**Finding a target band gap among crystals that contain bismuth**

Question: which of these 10 crystals that contain bismuth reaches a band gap of 1.9 eV, within 0.1 eV? We answer it with HSE06 in the unnamed plane-wave code, one candidate per run.

The table below shows the mean nearest-neighbour distance for each candidate. These values come from earlier calculations.

| candidate | mean nearest-neighbour distance (Å) |
|---|---|
| CdBiO3 (R3) | 2.160 |
| Li9BiSb2 (Immm) | 2.827 |
| Bi2SeO2 (I4/mmm) | 2.503 |
| Ga4Bi3Sb (P-43m) | 2.708 |
| Na2BiSbO4 (C2) | 2.096 |
| GaBi (rock salt) | 2.963 |
| In6Bi2Sb3P (Cm) | 2.757 |
| GdBi2ClO4 (P4/mmm) | 2.393 |
| GaBi (zinc blende) | 2.751 |
| ThBi (CsCl type) | 3.397 |

Which candidate comes next? For crystals that contain bismuth, earlier results help. A larger mean nearest-neighbour distance there mostly means a smaller band gap.

For Bi2SeO2, the first candidate, the band gap is 1.1 eV. This falls short. We try CdBiO3, with a smaller mean nearest-neighbour distance of 2.160 Å. It gives 1.9 eV. The search ends here, after two runs. This is the crystal we looked for.